Among 14 silicon vacancies, we look for one whose defect formation energy equals 13.25 eV, within 0.40 eV, calculating one candidate after another with PBEsol in Quantum ESPRESSO.

From earlier calculations, the maximum shift of a host atom of every candidate is already known:

```
candidate   crystal structure                                                                 defect  max. shift of a host atom (Å)
TiSi                     Cmmm  Si vacancy, +0.8% biaxial strain in the (010) plane, cell of 31 atoms                          0.059
Si3Ge3N8                   C2                             Si vacancy (site 2 of 2), cell of 27 atoms                          0.215
SiGeO4                    I-4                                           Si vacancy, cell of 29 atoms                          0.914
TiSiO4                   Cmmm                                           Si vacancy, cell of 23 atoms                          0.460
WMoSi2C4                 P3m1                             Si vacancy (site 2 of 2), cell of 31 atoms                          0.265
SiO2                   rutile                                           Si vacancy, cell of 47 atoms                          0.147
Ti2SiGe                  Pmmm                                           Si vacancy, cell of 31 atoms                          0.100
ZrTiSi2                Pmn2_1             Si vacancy (next to 2 Si, 4 Ti and 3 Zr), cell of 31 atoms                          0.105
W2Mo2Si7Ge                 Pm                             Si vacancy (site 1 of 7), cell of 23 atoms                          0.145
NbReSi                  P-62m                             Si vacancy (6-fold site), cell of 26 atoms                          0.102
BaSi2                  P6/mmm                                           Si vacancy, cell of 35 atoms                          0.090
SrSiO3       cubic perovskite                                           Si vacancy, cell of 39 atoms                          0.180
Zr3Cu4Si2               P-62m                                           Si vacancy, cell of 26 atoms                          0.063
ZrSiS                    Cmme  Si vacancy, +1.6% biaxial strain in the (110) plane, cell of 23 atoms                          0.073
```

Among silicon vacancies, a larger maximum shift of a host atom mostly goes with a higher defect formation energy, according to earlier results. The search uses this to choose among the candidates.

A calculation on the Si vacancy in SiO2 opens the search and returns 6.00 eV.

This is too low, so the next candidate has a larger maximum shift of a host atom: the Si vacancy in TiSiO4, at 0.460 Å. It gives 13.25 eV.

The search therefore ends with this crystal as the one sought.